The search described here concerns the thickness of a film with (010) faces at which the density of states near the Fermi level of TiNi (P2_1/m) attains 1.12 states/eV per atom, allowing a deviation of 0.02 states/eV per atom. It relies on calculations with PBEsol, run in VASP. Calculations can be performed only at the following settings: 6, 7.9, 9.9 and 11.9 Å.

A first calculation is carried out at 9.9 Å and returns 1.00 states/eV per atom. This value is too low, and a single run does not indicate in which direction to proceed. A second run is therefore made at 7.9 Å, giving 1.11 states/eV per atom. With this result the target of 1.12 states/eV per atom is met within the tolerance, and the search is complete.